## Screening of films with (001) faces by ionisation energy

The aim was to find which of 12 films with (001) faces had an ionisation energy of 4.4 eV, within 0.2 eV. The ionisation energy was calculated with PBEsol in the unnamed plane-wave code for one candidate at a time.

Values of the mean nearest-neighbour distance for each candidate were available from earlier calculations and are listed in the following table.

```
candidate,crystal structure,film,mean nearest-neighbour distance (Å)
SiO2(001),P4_12_12,10.6 Å,1.5942
KF(001),rock salt,21.2 Å,2.6371
NiWO4(001),P2/c,4.9 Å,1.7991
Zn2CuAs2O8(001),P-1,12.6 Å,1.7534
RuS2(001),Pa-3,8.4 Å,2.2083
Sr3SiO(001),Pnma,14.1 Å,2.6193
LiBr(001),–,"14 Å, Li at the surface",2.6463
BaMoO4(001),I4_1/a,9.5 Å,1.9242
GeO2(001),P4_12_12,10.8 Å,1.7275
Ge2SnO6(001),C2/c,10.6 Å,1.8012
LaAs2(001),P2_1/c,10.2 Å,2.6593
PbS(001),rock salt,14.8 Å,2.8216
```

Among films with (001) faces, a larger mean nearest-neighbour distance had been found mostly to go with a lower ionisation energy in earlier results. The search made use of this trend.

Starting with LiBr(001), the calculation gave 6.6 eV. The value lay above the target, so the search moved to a larger mean nearest-neighbour distance. For PbS(001), with 2.8216 Å, the calculation gave 4.3 eV. This result identified the crystal that had been sought, after two runs.